Crystals of space group Pmm2: screening for a target volume per atom

Target for this search: a volume per atom of 29.645 Å³, within 0.500 Å³, among 13 crystals of space group Pmm2. The candidates are calculated one by one with SevenNet-0 in SevenNet 0.13.0.

For all candidates, the mean atomic mass is available in advance. The values are as follows.

```
candidate      mean atomic mass (u)
GeSn3O8                       46.40
GaB3As4                       50.23
MgZr2PbO6                     50.99
LiMn2InO4                     36.95
Ba4ZrTi2SnO12                 52.35
Cd4TeSeS2                     90.04
HfTiGe2O6                     46.76
AlGaSbP                       62.36
BaSn2PbO6                     67.79
BaTiTe2H2                     73.74
Al2InBSb2P2                   60.63
Sr2ZrSnO6                     48.12
Ba3Ti2SnO9                    51.36
```

Among crystals of space group Pmm2, a higher mean atomic mass has in earlier results mostly gone with a larger volume per atom, and the selection is made accordingly.

1. For BaTiTe2H2, the first candidate, the calculation gave 20.588 Å³.
2. The result falls short of the target. The next candidate is therefore Cd4TeSeS2, whose mean atomic mass is higher at 90.04 u. Its result was 29.436 Å³.

This identifies the crystal in question, and no further candidates were examined.